At which biaxial strain in the (0001) plane does the density of LiAlO2 (R-3m) come to 3.268 g/cm³, within 0.009 g/cm³? The question is addressed by calculations with PBE, carried out in SIESTA. Calculations are available only at -1, 0, +1 and +2 %, so the question can be answered only for these settings.

The search begins at -1 %, where the result is 3.324 g/cm³. Given that stretching a crystal usually lowers its density, and that the present value is too high, the setting +1 % follows. Its result is 3.203 g/cm³. The last two runs, joined by a straight line, point to roughly -0.1 %. Since 0 % is the nearest setting available, it is calculated next and gives 3.263 g/cm³. This lies within the tolerance, and the search ends.